### Which pressure gives CdCuPb2O4 (P4/mmm) the wanted lattice parameter c

At what pressure does the lattice parameter c of CdCuPb2O4 (P4/mmm) reach 9.10 Å, within 0.03 Å? Calculations with MACE-MPA-0 in MACE 0.3.16 answer the question. Runs were possible at a fixed set of values, namely 0, 1.5, 3 and 6 GPa.

A first run at 0 GPa returns 9.32 Å. The value stands too high at this point. Because pressure usually shortens the lattice parameters, the right move is clear. The search goes to 1.5 GPa. There it finds 9.23 Å. Following a straight line through the last two points leads to about 3.7 GPa. The nearest setting on offer is 3 GPa, and it yields 9.15 Å. That was the right direction, just too short a step. So we push on to 6 GPa. The result is 9.01 Å. The two neighbouring settings 3 GPa and 6 GPa enclose the target of 9.10 Å. Yet neither result lands within the tolerance. There is no setting in between to try. The best available is 3 GPa, at 9.15 Å. A linear estimate places the target near 4.1 GPa.